This search seeks the biaxial strain in the (010) plane for which the in-plane stress of VReMo2S8 (Imm2) equals -7.392 GPa within 0.700 GPa. All runs are rev-vdW-DF2 calculations in VASP 6.6.1. Only the settings -2.4, -1.2, +1.2 and +2.4 % are available for calculation.

The first run, at -1.2 %, gives -3.394 GPa. The search has so far given a value that is too high. We used the fact that more stretching needs more tensile stress to choose the next setting. That setting is -2.4 %. The result is -7.082 GPa. This is within the tolerance. The search is complete.